**Matching a target formation energy within crystals that contain bismuth**

Using PBEsol in VASP 6.6.1, we compute the formation energy of 12 crystals that contain bismuth one by one until a candidate reaches −1.717 eV/atom within 0.070 eV/atom. The following table collects the mean nearest-neighbour distance of each candidate as obtained in earlier calculations.

```
candidate,mean nearest-neighbour distance (Å)
Bi3Sb (Pm),3.02
TiZnBi2O6 (R3),2.02
Lu2YBiO6 (P4/mmm),2.23
FeRuBi2O6 (C2/m),2.01
Mg4GaBi (R-3m),2.75
KRu2BiO6 (P4/mmm),2.09
Ba4BiPO (I4mm),2.86
NaBiS2 (Cmmm),2.80
TiFeBi2O6 (C2/m),2.00
KSnBi (P6_3mc),3.19
MgBi2O6 (Pmn2_1),2.09
LaIn4Bi3O12 (Pm),2.19
```

The choice follows a trend from earlier results: among crystals that contain bismuth, a larger mean nearest-neighbour distance mostly comes with a higher formation energy.

For KRu2BiO6, the first candidate, the calculation gives −1.193 eV/atom.

Since the result is too high, the next candidate has a smaller mean nearest-neighbour distance. TiFeBi2O6 (2.00 Å) gives −1.679 eV/atom.

With this result inside the tolerance, the search identifies this crystal and concludes after two runs.